Here the task is to tune the strain along [0001] under uniaxial stress until the minimum direct gap of Zn3Cd2Se2S3 (R3m) is 1.551 eV, within 0.010 eV. The runs are done with AM05+U in VASP. The structures used here come from an earlier relaxation with r2SCAN. The settings you can choose from are -3, -1.5, 0, +1.5 and +3 %, and nothing in between can be run.

We start at 0 % and get 1.445 eV. That is too low. One run does not show which way to go, so the second run is at -1.5 %. It gives 1.516 eV. The direction was right, the step too small. At -3 %, further along, the result is 1.572 eV. The target of 1.551 eV sits between the results for -3 % and -1.5 %, but no setting lies between these two, and neither result is within the tolerance. The closest is -3 %, with 1.572 eV. A straight line through both results hits the target at about -2.4 %.